## Search over biaxial strain in the (001) plane for a chosen strain normal to the plane of TaCd3 (Cu3Au type)

This search sought the biaxial strain in the (001) plane giving TaCd3 (Cu3Au type) a strain normal to the plane of 0.74 %, within 0.10 %. All runs used PBE with VASP 6.6.1. Runs were possible only at -1, -0.5, +0.5 and +1 %.

A first calculation at +0.5 % returned -0.57 %.

It is known that a crystal that is stretched in a plane usually gets thinner across it. Because the current value was too low, -0.5 % was chosen next. It gave 0.55 %.

The result moved toward the target but fell short. A run further on, at -1 %, gave 1.06 %.

Between -1 % and -0.5 %, adjacent among the available settings, the result passed through 0.74 %. Neither run was within the tolerance, however. The best was -0.5 % (0.55 %). Linear interpolation placed the target at roughly -0.69 %.

All runs described above are listed below in the order in which they were made.

| strain (%) | normal strain (%) |
|---|---|
| 0.5 | -0.57 |
| -0.5 | 0.55 |
| -1 | 1.06 |